Target maximum gap near the Fermi level for MgSiN2 (Pna2_1): search over share of N replaced by Se

Using the unnamed code with r2SCAN, we vary the share of N replaced by Se for MgSiN2 (Pna2_1) until its maximum gap near the Fermi level comes to 4.71 eV, within 0.10 eV. Calculations can be done at 0, 3.12, 6.25 and 12.5 % only, which sets the resolution of the answer.

Starting from 6.25 %, the calculation returns 2.60 eV. This is too low, and one run does not show which way to go. A second run at 12.5 % gives 1.92 eV. Since the last step moved away from the target, we try 3.12 % on the other side. The result is 2.74 eV. The value moved toward the target without reaching it. At 0 %, further on, the result is 4.76 eV. The result is close enough to 4.71 eV, and no further runs are needed. Exactly 4.71 eV would occur at about 0.08 %, interpolated between the runs.